Using AM05 in VASP 6.6.1, we calculate the minimum direct gap of 13 crystals that contain zinc one by one until a value of 1.0 eV, within 0.1 eV, turns up. Before these calculations, the structures were relaxed with PBEsol. For each candidate, the mean atomic mass is known in advance:

| candidate | structure | mean atomic mass (u) |
|---|---|---|
| Zn4TeS3 | Cm | 60.7 |
| Mg2ZnGeO4 | P4mm | 31.3 |
| K3ZnH5 | I4/mcm | 20.9 |
| ZnCdSeS | P3m1 | 72.2 |
| Cu2ZnSnS4 | I-4 | 54.9 |
| Zn5Te3S2 | R3m | 77.4 |
| ZnSiO3 | Ibam | 28.3 |
| ScZnGaO4 | R3m | 34.9 |
| MgZnO2 | R-3m | 30.4 |
| Mg2ZnCdO4 | P4mm | 36.3 |
| Mg3ZnO4 | R-3m | 25.3 |
| ZnCd3S4 | Cm | 66.4 |
| Zn2GeSnO6 | R3 | 41.8 |

Earlier results for crystals that contain zinc point to a trend. A higher mean atomic mass mostly comes with a smaller minimum direct gap, so we pick candidates accordingly. Candidate one: Mg2ZnCdO4. Result: 2.2 eV. The value is above the target. A higher mean atomic mass is therefore sought, and Zn4TeS3 (60.7 u) is calculated next, giving 1.0 eV. The result is close enough to 1.0 eV, so we have found the crystal we were after.